Search for the share of Ga replaced by Sc at which AlGa3In2N6 (Cm) reaches a target density

The density of AlGa3In2N6 (Cm) is to reach 5.87 g/cm³, within 0.06 g/cm³, by choice of the share of Ga replaced by Sc. Runs use SevenNet-l3i5 in SevenNet. Calculations can be run at 0, 33.3, 66.7 and 100 % only.

A first run at 100 % yields 4.62 g/cm³.
Because the first run, at the end of the range, already came out too low, the search moves to the remaining side and continues with 66.7 %: 5.02 g/cm³.
Going further, to 0 %, gives 5.91 g/cm³.
This meets the target within the tolerance. The search ends after three runs.
Exactly 5.87 g/cm³ lies at about 3.0 %, by interpolation between runs.